The task is to find, among 10 crystals of space group R3, a crystal whose minimum direct gap is 3.2 eV within 0.2 eV. Each candidate is computed in turn with PBE in GPAW. Structural relaxation was not part of these runs: it had been done before with PBEsol. The candidates, with their known mean atomic mass, are:

| candidate | mean atomic mass (u) |
|---|---|
| Y3Sc2In3O12 | 44.7 |
| Si5SnC6 | 27.6 |
| Mg2SiGeO6 | 24.5 |
| Na2Li2Ta3NbO12 | 44.4 |
| Zr3TeSe3S2 | 78.0 |
| Li7SbO6 | 19.0 |
| Mg2SiSnO6 | 29.1 |
| YAl3O6 | 26.6 |
| MgZnSi2O6 | 24.2 |
| Cd2GeSnO6 | 51.2 |

Here we rely on earlier results for crystals of space group R3, in which a higher mean atomic mass mostly goes together with a smaller minimum direct gap. The first candidate is YAl3O6, whose minimum direct gap comes out as 5.1 eV. To bring the value down, Y3Sc2In3O12 is calculated (mean atomic mass 44.7 u, higher): 3.2 eV. Since this crystal meets the target, the search is complete after two runs.